For Ni2Pt2SiGe3 (Pm), the volume per atom should come to 15.11 Å³, within 0.03 Å³, and the task is to find the biaxial strain in the (001) plane that does this. Calculations are made with PET-OMat-S in UPET. The calculations can be set up at -3, -1.5, 0, +1.5 and +3 %, and at no other settings.

First run: at 0 %, the value is 14.92 Å³. So far the result is too low. It is known that stretching a crystal usually gives it more volume. That points to +3 % as the next setting, and it gives 15.29 Å³. The straight line through the two latest points crosses the target at roughly +1.5 %. At +1.5 %, the nearest setting, the value is 15.10 Å³. That is close enough to the target of 15.11 Å³, and the search stops after three runs.